# Searching crystals of two elements for a target volume per atom

Using SCAN in ABACUS, we look through 9 crystals of two elements one by one for a volume per atom of 16.2 Å³, within 0.4 Å³.

The table below gives the mean atomic mass of each candidate, which is already known.

| candidate | structure | mean atomic mass (u) |
|---|---|---|
| GaSb | zinc blende | 95.7 |
| CuI | zinc blende | 95.2 |
| InP | zinc blende | 72.9 |
| CdTe | zinc blende | 120.0 |
| MnSe | zinc blende | 67.0 |
| ZnS | wurtzite | 48.7 |
| LiF | rock salt | 13.0 |
| NaCl | rock salt | 29.2 |
| SiO2 | R32 | 20.0 |

Among crystals of two elements, a higher mean atomic mass has mostly gone with a larger volume per atom in earlier results. We use this to choose the next candidate.

The search begins with LiF, giving 7.8 Å³. The value falls short of the target, which points to a higher mean atomic mass. The next candidate is MnSe, with 67.0 u, giving 26.2 Å³. From a straight line through the last two results, the mean atomic mass we want is about 37.7 u. The nearest remaining candidate is NaCl (29.2 u), giving 21.8 Å³. Too high, then, so we look for a lower mean atomic mass and pick SiO2 (20.0 u). The result is 16.5 Å³. This is the crystal we were looking for, so the search ends here.